# Biaxial strain in the (100) plane as a control parameter for the mean nearest-neighbour distance of Si2GeN4 (Pm)

Calculations at the PBE level with GPAW were used to find the biaxial strain in the (100) plane for which the mean nearest-neighbour distance of Si2GeN4 (Pm) equals 1.7516 Å to within 0.0010 Å. The search is limited to the values -2.4, -1.6, -0.8 and 0 %, at which calculations can be performed.

A value of 1.7632 Å resulted from the initial run at 0 %. The value obtained so far was too high. Since stretching a crystal usually moves its atoms apart, the search moved to -0.8 %, which gave 1.7590 Å.

A linear estimate based on the last two results places the target near -2.21 %. The closest available setting is -2.4 %, at which 1.7483 Å was obtained. From a straight line through the two most recent points, the target is expected at about -1.91 %. The run at -1.6 %, the nearest available setting, yielded 1.7541 Å. The search ends without a suitable setting. The target of 1.7516 Å lies between the results for the neighbouring settings -2.4 % and -1.6 %, but neither of them is within the tolerance. The closest result, 1.7541 Å, is obtained with -1.6 %. Linear interpolation between the two results places the target at approximately -1.94 %.

The table below gives all of the preceding runs, arranged in the order of their execution.

```
strain (%)	mean nearest-neighbour distance (Å)
0	1.7632
-0.8	1.7590
-2.4	1.7483
-1.6	1.7541
```